Reaching a target mean nearest-neighbour distance in Al2CS (R-3m) by varying the thickness of a film with (11-20) faces

Goal: a mean nearest-neighbour distance of 2.1086 Å for Al2CS (R-3m), within 0.0030 Å, by choosing the thickness of a film with (11-20) faces. Method: PET-MAD-S 1.6, run in UPET 0.3.1. Only the settings 4.8, 6.4, 8 and 9.6 Å are open to us.

The starting point is 8 Å. There the value is 2.0985 Å. Too low so far. We cannot yet tell which way to move. The second run, at 4.8 Å, yields 2.0443 Å. The last step made things worse. Going to 9.6 Å instead, on the other side, gives 2.1094 Å. The result is close enough to 2.1086 Å. The search is complete after three runs.